The mean nearest-neighbour distance of Pb (fcc) is to be brought to 3.50 Å, within 0.01 Å, by choosing the pressure. The calculations use GPAW 26.7.0 with PBE. Calculations can be done at 0, 1, 2 and 4 GPa and at no other setting.

The first run, at 0 GPa, gives 3.56 Å. It is known that pressure usually brings the atoms closer together. With the current value too high, the search continues at 2 GPa, which yields 3.50 Å. With this value the target of 3.50 Å is met, and no further run is needed.